KLaHfNbO6 (F-43m): adjusting pressure to reach a prescribed lattice parameter a

The question addressed is which pressure brings the lattice parameter a of KLaHfNbO6 (F-43m) to 8.061 Å, within 0.003 Å. Answers are obtained from PET-MAD-S 1.6 calculations carried out in UPET. Within this study, a crystal can be evaluated at 0, 1.5, 3 and 4.5 GPa only.

A first calculation is made at 0 GPa and returns 8.125 Å. So far the value is too high. It is known that pressure usually shortens the lattice parameters. The search therefore moves to 1.5 GPa, and the result is 8.103 Å. Drawing a straight line through the two most recent points, one expects the target at roughly 4.4 GPa. The run at 4.5 GPa, the nearest available setting, gives 8.061 Å. This agrees with the target of 8.061 Å within the tolerance, and the search ends after three runs.